The aim is to find the pressure at which NiPd3Ge4 (Pm) has a lattice parameter a of 5.5694 Å (within 0.0050 Å), using PBEsol calculations carried out with VASP 6.6.1. Only the settings 0, 2.5, 5, 7.5 and 10 GPa were accessible in the calculations.

A value of 5.6202 Å is obtained in the first run, at 0 GPa. Because pressure usually shortens the lattice parameters, a result that is too high points to 2.5 GPa as the next setting. That run gives 5.5944 Å. The linear estimate based on the last two runs is about 4.9 GPa. Running at the nearest available setting, 5 GPa, yields 5.5703 Å. The result meets the target of 5.5694 Å within the tolerance, which ends the search.

Listed in the following table, in the order in which they were carried out, are all runs described above.

| pressure (GPa) | a (Å) |
|---|---|
| 0 | 5.6202 |
| 2.5 | 5.5944 |
| 5 | 5.5703 |